Goal of this workflow: a lattice parameter a of 2.6482 Å (within 0.0030 Å) for CuRh (Cmmm), reached by adjusting the pressure. Each run is a PET-MAD-S 1.6 calculation in UPET 0.3.1. The settings available for a run are 0, 3, 6 and 12 GPa, and nothing in between.

Our first setting is 0 GPa, which gives 2.7000 Å. We know that pressure usually shortens the lattice parameters. With the current value too high, the workflow steps to 6 GPa and obtains 2.6708 Å.

A linear estimate from the last two runs suggests 10.6 GPa. The nearest setting on offer is 12 GPa, and it gives 2.6499 Å. This is within the tolerance of the target, so the search stops here.